The question is at which pressure the change in volume per atom of WMoBr2N2 (P-6m2) equals -12.094 %, to within 0.400 %. It is answered by PBE+D3(BJ) calculations carried out in VASP. Runs are available only at the following settings: 5, 10, 15 and 20 GPa.

The initial calculation at 10 GPa yields -7.426 %. The value is too high, and the direction of change is not yet known. A second run at 20 GPa gives -12.325 %. The tolerance is met. No further runs are made.